**Search for a target minimum direct gap among crystals of space group R3 that contain oxygen**

We search 11 crystals of space group R3 that contain oxygen for a minimum direct gap of 2.43 eV, allowing a tolerance of 0.20 eV. Each candidate is treated individually with VASP at the PBE0 level. The crystal structures entering these calculations had been optimized with PBEsol.

The table below lists the previously known mean atomic mass of each candidate.

```
candidate      mean atomic mass (u)
Al3GaO6                        24.7
AlGa2InO6                      37.7
ScAlGa2O6                      30.7
YSc2AlO6                       30.2
Sc2AlBiO6                      42.2
LaSc2AlO6                      35.2
Cd2GeSnO6                      51.2
NaLiBi2O6                      54.4
Lu4ScAl2GaO12                  53.0
ScIn3O6                        48.5
La3ScO6                        55.8
```

Earlier results for crystals of space group R3 that contain oxygen show that those with a higher mean atomic mass mostly have a smaller minimum direct gap. This tendency guides the choice of candidates.

We begin with Sc2AlBiO6, for which the minimum direct gap comes out as 4.39 eV. This result is too high, so a crystal with a higher mean atomic mass is chosen next: NaLiBi2O6, with a mean atomic mass of 54.4 u. It gives 2.34 eV. This identifies the crystal sought, and no further candidates need to be examined.